### Effective hole mass across crystals that contain indium: looking for a match

Goal: among 11 crystals that contain indium, one with an effective hole mass of 0.284 mₑ, within 0.004 mₑ. I run r2SCAN+rVV10 in VASP 6.6.1 on the candidates one after the other. I used structures relaxed beforehand with r2SCAN+D3(BJ).

Listing the band gap of each candidate, taken from calculations done before:

| candidate | structure | band gap (eV) |
|---|---|---|
| In2SeS | Pnma | 1.058 |
| In6Te2Se3S | Cm | 0.798 |
| GaIn3Te4 | Pm | 0.571 |
| InB6N7 | Fmm2 | 3.353 |
| Ga3In5Se5S3 | Pm | 1.059 |
| Ga2In4TeSe5 | Cm | 0.699 |
| Ga7InSe8 | P3m1 | 1.226 |
| GaIn3Se3S | P3m1 | 0.908 |
| In4Se3S | Pm | 0.884 |
| GaInSeS | R3m | 1.273 |
| In8Se5S3 | Cm | 0.998 |

Previous results for crystals that contain indium link a larger band gap with a larger effective hole mass in most cases, and I choose the next candidate with that in mind. The first candidate is In8Se5S3, and its effective hole mass comes out as 0.274 mₑ. To bring the value up I chose In2SeS, whose band gap of 1.058 eV is larger. Its result is 0.286 mₑ. Good enough: this crystal meets the target, and it took two runs.